At what biaxial strain in the (0001) plane does the Poisson's ratio of GaBSbAs (R3m) come to 0.207, within 0.001? The runs below, done with PBEsol in Quantum ESPRESSO, answer this. I should say that runs are possible at 0, +0.8, +1.6 and +2.4 % and at nothing in between.

I started at 0 %, which gave 0.216. Next comes +0.8 %, with a result of 0.207. The reason for this choice is that the first run, at an end of the available settings, gave a value that was too high, which leaves only one side open. That meets the target within the tolerance, so there was no need to go further. In all, the search used two runs.